At which biaxial strain in the (001) plane does the mean nearest-neighbour distance of In2BiF (P4/nmm) come to 2.7933 Å, within 0.0010 Å? Calculations with PBE+D3(BJ) in GPAW answer the question. A run is possible at -2.4, -1.6, -0.8 and 0 %, and at no setting in between or beyond.

The search begins at 0 %, which gives 2.8001 Å.

The value so far is too high. Since stretching a crystal usually moves its atoms apart, the search moves to -0.8 %, which gives 2.7928 Å.

That matches the target of 2.7933 Å within the tolerance, and the search ends after two runs.

An interpolation between the runs places the exact value of 2.7933 Å near -0.745 %.